Searching crystals that contain gallium for a target formation energy

We search 14 crystals that contain gallium for a formation energy of −0.55 eV/atom, allowing 0.08 eV/atom. One candidate at a time is calculated with PBE in Quantum ESPRESSO. Table: mean nearest-neighbour distance for each candidate, taken from earlier calculations.

```json
[
  {"candidate": "GaMo2C (P6_3/mmc)", "mean nearest-neighbour distance (Å)": 2.28},
  {"candidate": "Al2GaSbAs2 (I-4m2)", "mean nearest-neighbour distance (Å)": 2.53},
  {"candidate": "Sc3GaN4 (Cmmm)", "mean nearest-neighbour distance (Å)": 2.20},
  {"candidate": "MnGa2O4 (spinel)", "mean nearest-neighbour distance (Å)": 2.03},
  {"candidate": "AlGaN2O8 (C2)", "mean nearest-neighbour distance (Å)": 1.46},
  {"candidate": "AlGa2In3As6 (P31m)", "mean nearest-neighbour distance (Å)": 2.54},
  {"candidate": "Ga2AsN (P3m1)", "mean nearest-neighbour distance (Å)": 2.14},
  {"candidate": "GaBi (R-3m)", "mean nearest-neighbour distance (Å)": 3.26},
  {"candidate": "GaIn4N5 (R3m)", "mean nearest-neighbour distance (Å)": 2.11},
  {"candidate": "AlGa3O6 (R3)", "mean nearest-neighbour distance (Å)": 1.93},
  {"candidate": "GaAuAsP (R3m)", "mean nearest-neighbour distance (Å)": 2.43},
  {"candidate": "Ga2AsP (P3m1)", "mean nearest-neighbour distance (Å)": 2.41},
  {"candidate": "YGaIn2O6 (R3)", "mean nearest-neighbour distance (Å)": 2.08},
  {"candidate": "GaInS3 (R3c)", "mean nearest-neighbour distance (Å)": 2.44}
]
```

The choice of candidate rests on a trend from earlier results for crystals that contain gallium. Those with a larger mean nearest-neighbour distance mostly show a higher formation energy. We start with MnGa2O4 and obtain −1.73 eV/atom. Too low, so we move to a larger mean nearest-neighbour distance. For AlGa2In3As6, with 2.54 Å, the result is −0.28 eV/atom. The linear estimate from the last two results places the target near a mean nearest-neighbour distance of 2.45 Å. The closest candidate left is GaInS3 (2.44 Å), which yields −0.50 eV/atom. This is the crystal sought. It was found after three runs.